Finding the strain along [0001] under uniaxial stress that gives W5Mo2N7 (P-6m2) a chosen density

The aim is to find the strain along [0001] under uniaxial stress at which W5Mo2N7 (P-6m2) has a density of 13.89 g/cm³, within 0.01 g/cm³. The runs were made with r2SCAN in VASP. The choice is limited to -2, -1, 0, +1 and +2 %, since these are the only settings at which runs can be made.

A first run is made at 0 %. It gives 14.01 g/cm³. Here the value is too high, and stretching a crystal usually lowers its density. This points to +1 % as the next setting, which yields 13.95 g/cm³. A linear estimate from the last two results places the target near +2.0 %, so the next run is at +2 %, the closest setting. It gives 13.89 g/cm³. At +2 %, the value of 13.89 g/cm³ meets the target of 13.89 g/cm³, after three runs.